Using VASP 6.6.1 and PBEsol, we sought the pressure at which the mean nearest-neighbour distance of ScGaN2 (P3m1) comes to 1.980 Å, with a tolerance of 0.001 Å. Runs are available only at 0, 1.5, 3 and 6 GPa.

A first calculation at 3 GPa yields 1.973 Å. The current value is too low. Pressure usually brings the atoms closer together, so 0 GPa is the next choice, and it gives 1.984 Å. A linear estimate from the last two runs puts the target at about 1.1 GPa, so we run the closest setting, 1.5 GPa, and get 1.978 Å. Neither 0 GPa nor 1.5 GPa, which are neighbours among the available settings, gives a result within tolerance, although 1.980 Å lies between the two. The nearest result is 1.978 Å, from 1.5 GPa. Interpolating linearly gives about 1.0 GPa.